**Finding a crystal with a given mean nearest-neighbour distance among crystals of space group R-3m**

We want a crystal with a mean nearest-neighbour distance of 2.31 Å, to within 0.03 Å, from a list of 12 crystals of space group R-3m. The calculations, with PBE in VASP 6.6.1, go one candidate at a time.

To guide the choice, the table below gives the mean atomic mass of each candidate, which is known in advance.

```
candidate   mean atomic mass (u)
Zr2Ti3N5                   39.61
AgSbTe2                   121.21
Hf2Ti3N5                   57.06
Fe2Co4SiSb                 62.16
Zr3CrN4                    47.71
Cu3Au3Sn2                 127.37
Ti2N                       36.58
NaSbSe2                    75.67
V2CN                       31.98
Ga2Ag                      82.44
Nb5Al2C3                   55.45
ZrSn3S8                    58.65
```

Earlier results for crystals of space group R-3m show that those with a higher mean atomic mass mostly have a larger mean nearest-neighbour distance as well. This trend guides the choice among the candidates. We start with Zr3CrN4. Its mean nearest-neighbour distance is 2.22 Å. The result is below the target. Turning to a crystal with a higher mean atomic mass, we pick Nb5Al2C3 (55.45 u) and get 2.33 Å. That result lies within the tolerance, which makes this crystal the one being sought. The search ends after two runs.